This memo describes a search among 11 crystals of space group R-3m for a crystal whose elastic constant C11 is 158.50 GPa, within 10.00 GPa. Each candidate is calculated in turn with PET-OMAD-S in UPET 0.3.1. The table below lists the mean nearest-neighbour distance of every candidate, taken from earlier calculations.

| candidate | mean nearest-neighbour distance (Å) |
|---|---|
| MgHfP2 | 2.62 |
| K4ZnP2 | 2.81 |
| SrSi2 | 2.70 |
| LaHfN2 | 2.34 |
| Ba2PCl | 3.20 |
| ZrMoN2 | 2.20 |
| K2HCl | 2.94 |
| Mg3ZnSi2O8 | 1.78 |
| Bi3Sb2Te5 | 3.15 |
| P | 2.30 |
| Cu3AgRu4 | 2.62 |

In earlier results for crystals of space group R-3m, the mean nearest-neighbour distance and the elastic constant C11 mostly move in opposite directions, so that a larger mean nearest-neighbour distance tends to mean a lower elastic constant C11. The candidates are picked with this in mind.

We start with K2HCl, which gives 26.42 GPa. That is too low. A candidate with a smaller mean nearest-neighbour distance is needed, so MgHfP2 (2.62 Å) comes next and gives 162.67 GPa. The result lies within the tolerance, which makes this the crystal the search set out to find.